I look among 8 crystals of space group I-4m2 for one with a shear modulus of 47 GPa within 2 GPa, calculating each candidate in turn with HSE06 in VASP.

For each candidate, the formation energy is available from earlier calculations:

| candidate | formation energy (eV/atom) |
|---|---|
| Al4GaAs3P2 | -0.62 |
| Al4GaSb2As3 | -0.46 |
| Hf2SiGeO8 | -3.07 |
| Al4GaAs3N2 | -0.52 |
| SiGeSn2O8 | -1.88 |
| ZrSiGeSnO8 | -2.45 |
| Zr2SiGeO8 | -3.02 |
| ZrHfSiGeO8 | -3.05 |

In earlier results for crystals of space group I-4m2, the shear modulus mostly falls as the formation energy rises, so a higher formation energy points to a lower shear modulus. I picked candidates on that basis.

The first candidate is SiGeSn2O8, with a shear modulus of 87 GPa.

That is too high, so I take a crystal with a higher formation energy next: Al4GaSb2As3, with -0.46 eV/atom. It gives 40 GPa.

A linear estimate from the last two results points to a formation energy near -0.67 eV/atom. The closest remaining candidate is Al4GaAs3P2, at -0.62 eV/atom, which gives 48 GPa.

With this result, the search is complete. This is the crystal I was after.